The target is a mean nearest-neighbour distance of 2.236 Å ± 0.002 Å for Ti5TaAl2C4 (P3m1). The required biaxial strain in the (0001) plane is found from PET-OMat-S runs in UPET. The accessible settings are restricted to -1.2, 0, +1.2 and +2.4 %.

At +1.2 %, the result is 2.257 Å. Because stretching a crystal usually moves its atoms apart, a value that is too high points to 0 %. It gives 2.247 Å. From a straight line through the last two points, the target lies near -1.3 %. The run at -1.2 %, closest to it, yields 2.236 Å. This is within tolerance of the target, and no further runs are needed.